## Mean nearest-neighbour distance of MgVO2 (C2/m) as a function of strain along [100] under uniaxial stress

For MgVO2 (C2/m), we look for the strain along [100] under uniaxial stress that gives a mean nearest-neighbour distance of 2.106 Å within 0.001 Å. The mean nearest-neighbour distance is calculated with r2SCAN, using the unnamed plane-wave code. For this question, the set of allowed settings is fixed: -1, 0, +1 and +2 %.

The first run, at 0 %, gives 2.086 Å. At this point the result is too low. It is known that stretching a crystal usually moves its atoms apart. Applying this, the next setting is +1 %, and the run gives 2.096 Å. A straight line through the last two runs reaches the target at about +2.0 %. The nearest available setting is +2 %, and it gives 2.106 Å. This result is within the tolerance, and the search ends after three runs.